## How the biaxial strain in the (111) plane sets the volume per atom of Mg4TeSe3 (Pm-3m)

The question is simple: for which biaxial strain in the (111) plane does the volume per atom of Mg4TeSe3 (Pm-3m) come to 20.69 Å³, within a margin of 0.06 Å³? Calculations with PBEsol+D3(BJ)-ATM in the unnamed code supply the answer. Only certain settings are open to the calculations here, namely -2, -1, 0, +1 and +2 %.

We begin at 0 %, which yields 20.94 Å³. At this point the value is too high. It is well established that stretching a crystal usually gives it more volume, so -1 % is the sensible next step. It gives 20.66 Å³. Close enough to the target of 20.69 Å³, that result ends the search.